One candidate at a time, PW91 calculations in VASP 6.6.1 give the effective electron mass of 8 crystals of space group Cm until one reaches 0.28 mₑ, within 0.02 mₑ. The crystal structures were relaxed beforehand with PBEsol.

For each candidate, earlier calculations have already given the band gap:

```
candidate     band gap (eV)
ScAl4InN6             2.929
Al2GaInSbAs5          0.308
AlGaIn6N8             0.526
Y2HfSiO7              4.790
Y2HfGeO7              4.365
Y2ZrHfO7              4.525
HfCd2SnO6             1.589
GaAlAs2               1.130
```

For crystals of space group Cm, a larger band gap has mostly come with a larger effective electron mass in earlier results, and the choice uses this. A first run on Y2HfGeO7 returns an effective electron mass of 0.50 mₑ. The last result is above the target, so the search moves to a smaller band gap. HfCd2SnO6, with 1.589 eV, gives 0.28 mₑ. HfCd2SnO6 meets the target with 0.28 mₑ, after two runs.